The question here is which of 11 crystals that contain carbon has a refractive index at 589 nm with excitons of 1.822, to within 0.020. I calculated the refractive index at 589 nm with excitons of the candidates one after another with G0W0+BSE, using VASP. Before these calculations, I had relaxed all structures with HSE06+D3. I list below the mean atomic mass of each candidate, which is known in advance.

```
candidate,structure,mean atomic mass (u)
CuCN,R3m,30
TeH4CN2,Pnma,21
H4CN2O,Pnma,8
H4CSN2,Pmc2_1,10
CO2,Pbcn,15
RuC3Br2O3,C2/m,38
AuCN,R3m,74
H4CN2O,P-42_1m,8
Se2C,Pbcn,57
CSO,R3m,20
SeCO,R3m,36
```

Among crystals that contain carbon, a higher mean atomic mass has in earlier calculations mostly gone together with a higher refractive index at 589 nm with excitons, and I relied on this to choose the next candidate.

My first calculation was for SeCO, giving 1.615. This is too low, so I turned to a crystal with a higher mean atomic mass: Se2C, whose mean atomic mass is 57 u. It gave 1.956. The result lies above the target, which calls for a lower mean atomic mass. I took RuC3Br2O3, at 38 u, and its calculation gave 1.829. This matches the target of 1.822 within the tolerance, so the search ended here after three runs.